For NiPtRu2 (C2/m), the aim is a mean nearest-neighbour distance of 2.518 Å, within 0.002 Å, and the thickness of a film with (010) faces needed for it is sought through calculations with SevenNet-l3i5 in SevenNet. Runs could be performed at 4, 5.4, 6.7 and 8.1 Å and at no other settings.

To begin with, a run at 5.4 Å gives 2.496 Å. With the result too low and no direction yet known, a second run is made at 6.7 Å, giving 2.503 Å. Further along, at 8.1 Å, the value becomes 2.517 Å, the previous step having been too short. The result falls within the tolerance, which concluded the search.